On the biaxial strain in the (0001) plane required for a given density of Ba2Cu2SbP (P-6m2)

I searched for the biaxial strain in the (0001) plane that gives Ba2Cu2SbP (P-6m2) a density of 5.934 g/cm³, accepting a deviation of 0.010 g/cm³. All runs used PBEsol with VASP. Runs are possible at -1, 0, +1 and +2 % and at no other settings.

At +2 %, the calculation gives 5.872 g/cm³.

Because stretching a crystal usually lowers its density, and the current value is too low, the appropriate next step is 0 %. The run there gives 5.991 g/cm³.

Drawing a straight line through the two most recent points puts the target near +1.0 %, so the next run is at +1 %, the closest setting available, and it yields 5.927 g/cm³.

The result is within the tolerance, which ends the search after three runs.